**Target mean nearest-neighbour distance for ZnAl2 (P-3m1): scan of biaxial strain in the (0001) plane**

The mean nearest-neighbour distance of ZnAl2 (P-3m1) is to reach 2.7392 Å within 0.0040 Å. The biaxial strain in the (0001) plane needed is found by calculations with PBE in VASP. The available settings are limited to -3, -2, -1 and 0 %.

Run 1 at 0 %: 2.8268 Å. The value so far is too high. Since stretching a crystal usually moves its atoms apart, the next setting is -2 %, which gives 2.7702 Å. A straight line through the last two results points to about -3.1 %. The nearest setting, -3 %, gives 2.7419 Å. That matches 2.7392 Å within tolerance, and the search stops here, after three runs.